The task is to find the share of Al replaced by Ga at which ScAlO3 (R32) has a volume per atom of 10.51 Å³, to within 0.03 Å³. Each run uses SevenNet-l3i5 in SevenNet 0.13.0. Runs can only be done at 0, 25, 50, 75 and 100 %. Nothing in between is available.

The first run, at 50 %, gives 10.66 Å³. With the value too high and no trend from one run, the next calculation at 0 % gives 10.34 Å³. A straight line through the two latest runs crosses the target at about 27 %. The run at 25 %, nearest to this, gives 10.50 Å³. This meets the tolerance, which ends the search after three runs.